At which pressure does the minimum direct gap of AlS (P6_3/mmc) equal 3.045 eV, within 0.020 eV? The question is answered by HSE06+D3 calculations in VASP. The admissible settings for a run are limited to 0, 1.5, 3 and 6 GPa.

Starting at 6 GPa, the calculation gives 2.999 eV.
The value from the first run was too low, and that run already used an extreme setting. So the search can only go one way. 3 GPa comes next and gives 3.097 eV.
The target value, 3.045 eV, falls between the results for 3 GPa and 6 GPa, which are neighbouring settings. Neither result lies within the tolerance, and the search therefore found no suitable setting. The setting 6 GPa comes closest, with 2.999 eV, and a linear estimate places the target near 4.6 GPa.